To find a crystal among 12 crystals of two elements whose Young's modulus equals 48.8 GPa within 4.0 GPa, we calculated the Young's modulus candidate by candidate using PET-OMAD-S in UPET. The following table gives, for each candidate, the volume per atom known from earlier calculations.

```
candidate	volume per atom (Å³)
LiF (rock salt)	8.0
SiSn7 (P-43m)	32.7
AgTe3 (Im-3m)	27.4
LiH (P6_3/mmc)	9.0
Cu2Pt (Immm)	12.6
K3Sb (Fm-3m)	36.8
AgAu (P4/mmm)	16.8
CaF2 (Pnnm)	15.7
SrBi3 (Cu3Au type)	30.9
SnTe (rock salt)	31.0
TaV4 (C2/m)	13.9
InAg (P6/mmm)	22.1
```

Since earlier results for crystals of two elements show that a lower Young's modulus is mostly found where the volume per atom is larger, the search was directed accordingly.

The initial calculation, for AgAu, gives 104.3 GPa. As the value lies above the target, the search continued with SnTe, which has a larger volume per atom of 31.0 Å³ and gives 55.8 GPa. Going by a linear estimate through the last two results, the target lies at a volume per atom near 33.0 Å³. Among the remaining crystals, SiSn7 is closest with 32.7 Å³, and it gives 46.4 GPa. With agreement within the tolerance, this crystal is the one sought, found after three runs.